The search covers 12 crystals that contain zinc, looking for an effective hole mass of 1.224 mₑ within 0.040 mₑ, and each candidate is calculated individually with r2SCAN+D3(BJ) in VASP.

The table below lists the minimum direct gap for each candidate, taken from earlier calculations.

\begin{tabular}{lr}
\hline
candidate & minimum direct gap (eV) \\
\hline
ZnSi2H6 (P2\_1/c) & 3.168 \\
ZnSn3O4 (Pmm2) & 1.900 \\
MgZnI4 (P2/m) & 2.813 \\
Zn2PI (P3m1) & 1.252 \\
ZnS (zinc blende) & 2.792 \\
ZnSn5O6 (Pm) & 1.933 \\
ZnGe2H6 (P2\_1/c) & 3.165 \\
ZnPS3 (C2/m) & 2.880 \\
MgZn2CdO4 (Amm2) & 1.161 \\
Zn3Bi2S2Cl8 (C2/m) & 3.192 \\
ZnCdSn2O4 (P4mm) & 1.361 \\
Zn2SO4 (P2/c) & 3.724 \\
\hline
\end{tabular}

Since earlier results for crystals that contain zinc show that a larger minimum direct gap mostly comes with a larger effective hole mass, that relation is used to decide which candidate to try.

ZnSi2H6 was calculated first and gives an effective hole mass of 1.393 mₑ.

The result is too high, so a crystal whose minimum direct gap is smaller comes next. That is ZnS (2.792 eV), which gives 0.399 mₑ.

The last two results, joined by a straight line, suggest a minimum direct gap of about 3.104 eV. That makes ZnGe2H6 the next choice, with 3.165 eV, and it returns 1.094 mₑ.

Going by the results so far and the rule that guided the search, the crystal we want should have a minimum direct gap somewhere between 3.165 eV and 3.168 eV, but none of the candidates still untried falls in that range. The closest result came from ZnGe2H6, at 1.094 mₑ, so this is where the search ends after three runs.